Setting the volume per atom of Ti (hcp) through the strain along [0001] under uniaxial stress

The target is a volume per atom of 17.786 Å³ for Ti (hcp), with a tolerance of 0.009 Å³. The strain along [0001] under uniaxial stress is varied between runs, each calculated with EAM in LAMMPS 22 Jul 2025. At settings other than 0, +0.75, +1.5 and +2.25 %, no runs could be done.

At 0 %, the first calculation yields 17.672 Å³. The current result is too low, and stretching a crystal usually gives it more volume. This fixes the side on which the next setting is chosen. At +0.75 % the calculation gives 17.726 Å³.

Drawing a straight line through the two most recent results gives an estimate of about +1.58 %. At the nearest available setting, +1.5 %, the value is 17.784 Å³. Since this value satisfies the tolerance, the search terminates after three runs.